Our question concerns GaIn5P6 (Pm): for which strain along [010] under uniaxial stress is its density equal to 4.697 g/cm³, within a tolerance of 0.005 g/cm³? We answer it by calculation, using UPET with PET-OMat-S+D3(BJ). The calculations can be carried out only at the following settings: -4.5, -3, -1.5 and 0 %.

The first run, at −4.5 %, gives 4.773 g/cm³. The current value is too high. From physics we expect the following: stretching a crystal usually lowers its density. Following this, we continue with −3 % and obtain 4.734 g/cm³. If we draw a straight line through the last two runs, it meets the target at roughly −1.6 %. We therefore take the nearest available setting, −1.5 %, and obtain 4.698 g/cm³. This is within the tolerance of the target, so the search ends here after three runs.